Search among 16 crystals that contain tungsten for an elastic constant C44 of 122.6 GPa, within 6.0 GPa. Each candidate is calculated separately with PET-OMat-S, using UPET.

The table gives the formation energy of the candidates, taken from earlier calculations.

| candidate | formation energy (eV/atom) |
|---|---|
| AlWMo (I4mm) | -0.0767 |
| TaWC2 (P4/mmm) | -0.1677 |
| Ta2Nb2WB5 (R-3m) | -0.5515 |
| TiTaCo9W (P3m1) | -0.1992 |
| Cr2W2P3N (P3m1) | -0.3034 |
| WMoSi (P3m1) | 0.1769 |
| AlGaW6 (Pm-3) | 0.0478 |
| W2Mo2Si7Ge (P4mm) | -0.3488 |
| NbW8 (I4/mmm) | -0.0267 |
| Al10CoW (R-3) | -0.1152 |
| CrW3CN3 (P3m1) | -0.2826 |
| Ta2WCN2 (P-6m2) | -0.6586 |
| TaWMo2CN3 (P3m1) | -0.4874 |
| Zr2HfW3N6 (P-6) | -1.0656 |
| Cr3W2N5 (P-6m2) | -0.4330 |
| Hf3Al2W3C4 (P-3m1) | -0.4581 |

The choice is guided by earlier results for crystals that contain tungsten: in these, a higher formation energy mostly comes with a lower elastic constant C44.

1. We start with Al10CoW. The result is 58.1 GPa.
2. To raise the result, TaWMo2CN3 is taken next, with a lower formation energy of -0.4874 eV/atom. It gives 215.0 GPa.
3. Fitting a straight line to the last two results gives a formation energy of roughly -0.2682 eV/atom. Of those left, CrW3CN3 (-0.2826 eV/atom) is nearest, and its value is 122.4 GPa.

The tolerance is met, and the search ends with this crystal.